The question is which of 12 crystals of space group R-3m that contain gold has a mean nearest-neighbour distance of 2.7573 Å. A tolerance of 0.0300 Å is allowed. Each candidate is calculated one at a time with PET-OMAD-S in UPET.

We already know the mean atomic mass of every candidate. The table lists these values.

| candidate | mean atomic mass (u) |
|---|---|
| GaAuO2 | 74.7 |
| Au5Pt3 | 196.3 |
| Li4Au | 44.9 |
| Lu4Ag2AuPt | 163.5 |
| Au2IO3 | 94.8 |
| AuPd | 151.7 |
| LaAuO2 | 92.0 |
| AuAsO2 | 76.0 |
| AuSbS2 | 95.7 |
| Zn4GaAuOs2 | 113.6 |
| NbAuN2 | 79.5 |
| AuPd3 | 129.1 |

For crystals of space group R-3m that contain gold, mean atomic masses and mean nearest-neighbour distances mostly rise together in earlier results. So a higher mean atomic mass points to a larger mean nearest-neighbour distance. The choice follows this rule. AuSbS2 is calculated first. Its mean nearest-neighbour distance is 2.6847 Å. The value falls short of the target. We pick a higher mean atomic mass. AuPd3 has 129.1 u and yields 2.7498 Å. The search ends with AuPd3. Its value, 2.7498 Å, meets the target. It took two runs.